We want a crystal with a lattice parameter a of 3.0245 Å, within 0.0070 Å, from a list of 8 crystals of space group P6/mmm. Method: vdW-DF-cx, program: VASP 6.6.1, one candidate per run.

The candidates with their known mean atomic mass:

| candidate | mean atomic mass (u) |
|---|---|
| HfB2 | 66.70 |
| TaB2 | 67.52 |
| SnSb | 120.23 |
| AlB2 | 16.20 |
| ZrB2 | 37.61 |
| MnB2 | 25.52 |
| VB2 | 24.19 |
| TiB2 | 23.16 |

Among crystals of space group P6/mmm, a higher mean atomic mass mostly goes with a larger lattice parameter a in earlier results. We use that to guide the choice.

First candidate: ZrB2, with a lattice parameter a of 3.1657 Å. The last result is above the target, so the search moves to a lower mean atomic mass. AlB2, with 16.20 u, gives 3.0097 Å. Going by a linear estimate, the target sits at a mean atomic mass of about 18.23 u. We ran TiB2 (23.16 u), the closest left, and got 3.0287 Å. That settles it: this is the crystal we were looking for.